At which biaxial strain in the (0001) plane does Si4Ge7Sn3 (R3m) have an in-plane stress of 2.12 GPa? A deviation of up to 0.20 GPa is accepted. The search uses PET-MAD-S 1.6 calculations run in UPET. Calculations can be performed at -1.6, -0.8, +0.8 and +1.6 % and at no other setting.

A first run at −1.6 % gives −2.32 GPa. The current value is too low. It is known that more stretching needs more tensile stress. The next setting is chosen on that basis. The run uses +0.8 %. It gives 1.07 GPa. A linear estimate from the last two runs gives about +1.54 %. The closest setting available is +1.6 %. The run there gives 2.09 GPa. The tolerance is met. The search concludes with three runs in total.